We seek the biaxial strain in the (0001) plane at which the in-plane stress of GaAlN2 (P3m1) equals −10.90 GPa to within 1.00 GPa. The calculations use PET-OMat-S as implemented in UPET. Runs are limited to -2.4, -1.2, +1.2 and +2.4 %, and no intermediate settings are available.

We begin at −1.2 %, which gives −5.47 GPa. Physically, more stretching needs more tensile stress. As the value so far is too high, the next run was made with −2.4 %, which yields −11.37 GPa. The result is within the tolerance of the target value, so no further runs are needed.